The question is which biaxial strain in the (001) plane brings the band gap of ZrHfO4 (P-4m2) to 4.684 eV, within 0.040 eV. Calculations with LAK in VASP answer it. These calculations start from structures relaxed with PBE. Runs are possible only at 0, +1.2, +2.4 and +3.6 %.

The search starts at +3.6 %. The result is 4.200 eV.
The first setting lay at the edge of the range. The resulting value was too low. The search could only continue in one direction. It continued with +2.4 %. The value there is 4.441 eV.
A straight line through the last two runs reaches the target near +1.2 %. The nearest available setting is +1.2 %. It gives 4.684 eV.
This meets the target of 4.684 eV within the tolerance. The search stops after three runs.